A crystal with a wanted electron affinity among films with (11-20) faces that contain silicon

Problem: which of 13 films with (11-20) faces that contain silicon has an electron affinity of 3.03 eV, within 0.06 eV? The electron affinity is calculated for one candidate at a time with PBE in GPAW. All geometries come from an earlier relaxation with PBEsol.

From earlier calculations we already have the band gap for every candidate:

| candidate | crystal structure | film | band gap (eV) |
|---|---|---|---|
| Mg5Si5Bi2As8(11-20) | – | 10 Å, Bi at the surface | 0.261 |
| CdSiP2(11-20) | – | 8 Å, P at the surface | 0.529 |
| Si2GeC(11-20) | R3m | 3.5 Å | 0.871 |
| Si2GeSn(11-20) | P3m1 | 4.0 Å, H-capped | 2.649 |
| Si(11-20) | P6_3/mmc | 5.7 Å, H-capped | 2.196 |
| Cd2Si2AsP3(11-20) | – | 8 Å, As at the surface | 0.502 |
| Si3SnC4(11-20) | P3m1 | 6.4 Å | 0.833 |
| Zn5Si5Te2C5S3(11-20) | – | 8 Å, Te at the surface | 0.646 |
| CdSiAs2(11-20) | R3m | 8.2 Å | 0.333 |
| TiSiC2(11-20) | P3m1 | 6.5 Å | 0.821 |
| HfSiC2(11-20) | R3m | 6.6 Å | 0.800 |
| ZnSiP2(11-20) | R3m | 3.8 Å | 1.539 |
| SiGe2Sn(11-20) | R3m | 8.2 Å, H-capped | 1.056 |

For films with (11-20) faces that contain silicon, a larger band gap mostly goes with a smaller electron affinity, as earlier results show. We use this to choose. We begin with Cd2Si2AsP3(11-20) and obtain 4.50 eV. To bring the value down, Si2GeSn(11-20) is calculated (band gap 2.649 eV, larger): 2.68 eV. Drawing a straight line through the last two points suggests a band gap of roughly 2.236 eV. We take Si(11-20), with 2.196 eV, and obtain 3.04 eV. With this crystal the search ends after three runs.